For MgFe4NiO8 (R3m), the biaxial strain in the (0001) plane is varied until the density is 4.87 g/cm³ within 0.01 g/cm³. Each run is an r2SCAN calculation in VASP. Runs are possible only at -2.4, -1.6, -0.8 and 0 %.

The first run, at −1.6 %, gives 4.92 g/cm³. Next run: −0.8 %, chosen because the value is too high and stretching a crystal usually lowers its density. It gives 4.88 g/cm³. Close enough to 4.87 g/cm³, and the search stops here.